Which of the crystals that contain tellurium meets a target mean nearest-neighbour distance

Target: a mean nearest-neighbour distance of 2.5060 Å, within 0.0200 Å. Candidates: 11 crystals that contain tellurium. Method: SevenNet-0 in SevenNet, one candidate per run. Known mean atomic masses of the candidates:

\begin{tabular}{lrr}
\hline
candidate & structure & mean atomic mass (u) \\
\hline
ZnCoTe2 & R3m & 94.88 \\
Mg2PbTe2Se & Cm & 98.33 \\
SnPbTe2 & R-3m & 145.28 \\
Mg7HgTe2S6 & P3m1 & 51.14 \\
In2TeS & R-3m & 97.32 \\
CeTeO & half-Heusler & 94.57 \\
Cd2HgTe3 & Imm2 & 134.70 \\
Sn3Te2S & P-3m1 & 107.23 \\
Cd2TeS & Cm & 96.12 \\
LaAuTe2 & R-3m & 147.77 \\
BaSrMgTeO6 & F-43m & 47.28 \\
\hline
\end{tabular}

The choice draws on earlier results for crystals that contain tellurium: there, a higher mean atomic mass usually comes with a larger mean nearest-neighbour distance.

For LaAuTe2, the first candidate, the mean nearest-neighbour distance comes out as 3.0590 Å.

Since the result lies above the target, CeTeO comes next, with a lower mean atomic mass of 94.57 u. Its value is 2.9039 Å.

This is too high, so the next candidate has a lower mean atomic mass: Mg7HgTe2S6, at 51.14 u. It gives 2.5129 Å.

This crystal is the one sought, and the search ends.